This search covers 11 crystals of space group C2/m and looks for a Young's modulus of 106 GPa within 8 GPa, using PBEsol as implemented in VASP 6.6.1 for one candidate after another.

Before starting, it helps to have the volume per atom of each candidate at hand. These values come from earlier calculations:

```
candidate,volume per atom (Å³)
Li4BrCl3,17.12
WAs2,16.73
Sr4TiSnO8,14.11
Sc2Sn2O7,14.39
Na2AlCoO4,9.37
Rb4PdPtC4,25.76
Al10GaInN12,8.77
K2NaN9,18.04
NaLi2Co3O6,8.43
Li4AgF5,9.74
Li2HF,8.02
```

Earlier results for crystals of space group C2/m show that those with a larger volume per atom mostly have a lower Young's modulus. We use this to guide the choice among the candidates.

We begin with Li4BrCl3 and obtain 54 GPa. That is too low, so next we take a crystal with a smaller volume per atom: Sc2Sn2O7, whose volume per atom is 14.39 Å³. It gives 104 GPa. This is within the tolerance, so the search ends with this crystal after two runs.